Here the goal is a lattice parameter a of 3.755 Å for YOF (R-3m), within 0.004 Å, and the setting to vary is pressure. All runs use SevenNet-0 in SevenNet. As for the grid, it covers 0, 2.5, 5 and 10 GPa and nothing in between, since no other settings could be run.

Starting at 0 GPa, the result is 3.832 Å. Given that pressure usually shortens the lattice parameters and that the result is too high, 5 GPa is next. That run returned 3.791 Å. A straight line through the last two runs reaches the target at about 9.4 GPa. The nearest available setting is 10 GPa, which gives 3.756 Å. That matches 3.755 Å within tolerance, so the search is done.